In this example we ask at which strain along [11-20] under uniaxial stress the volume per atom of Bi2S3 (R-3m) reaches 24.112 Å³, within 0.020 Å³. We answer the question with calculations using PBEsol+D3(BJ) in SIESTA 5.4.2. The available settings are limited to -2, -1, 0, +1 and +2 %, and the answer must be sought among these.

A first calculation is made at 0 %. The result is 24.241 Å³. The value so far is too high. We know that stretching a crystal usually gives it more volume, so the next setting to try is -2 %. It gives 24.080 Å³. Since the results at -2 % and 0 % enclose the target, the next run is at -1 %, between the two. The result is 24.163 Å³. The results for -2 % and -1 % bracket the target of 24.112 Å³, and there is no setting between them. Neither result lies within the tolerance. The best we can report is -2 %, which gives 24.080 Å³, together with a linear estimate of about -1.6 % for the setting that would meet the target.